Selection from crystals that contain molybdenum by maximum zone-centre phonon frequency without LO shift

Which of 10 crystals that contain molybdenum has a maximum zone-centre phonon frequency without LO shift of 450.16 cm⁻¹, within 9.00 cm⁻¹? The maximum zone-centre phonon frequency without LO shift is calculated with optB88-vdW in VASP 6.6.1, one candidate at a time.

Earlier calculations give the following values of mean nearest-neighbour distance for the candidates.

```
candidate	structure	mean nearest-neighbour distance (Å)
MoTe2	R3m	2.75
NiMo	Pmma	2.60
MoS2	P6_3/mmc	2.42
AlRu2Mo	Heusler	2.65
NbMo	CsCl type	2.79
MoSi2	P6_222	2.58
MoPb2	P6_222	2.99
NbMo2	I4/mmm	2.76
MoS2	R3m	2.42
TaW2Mo	Heusler	2.78
```

The choice of candidates follows a trend seen in earlier results for crystals that contain molybdenum, where a larger mean nearest-neighbour distance mostly goes with a lower maximum zone-centre phonon frequency without LO shift.

The search starts with TaW2Mo, which gives 213.05 cm⁻¹. Too low. Moving to a smaller mean nearest-neighbour distance, the next candidate is MoS2 (P6_3/mmc) (2.42 Å), with a result of 453.63 cm⁻¹. This matches the target within the tolerance, so this crystal is the one sought.